**How the uniaxial stress of Fe2Ni9Pt (Cmmm) responds to strain along [100] under uniaxial stress**

The aim is to find the strain along [100] under uniaxial stress at which the uniaxial stress of Fe2Ni9Pt (Cmmm) reaches 2.211 GPa, within 0.400 GPa. Calculations with PBEsol in VASP answer this. Runs were possible only at the settings -1.6, -0.8, +0.8 and +1.6 %.

We begin at +1.6 %. The result is 3.916 GPa. The value obtained so far is too high. Since more stretching needs more tensile stress, the search moves to +0.8 %. This run gives 2.039 GPa. The result falls within the tolerance. In total, the search took two runs.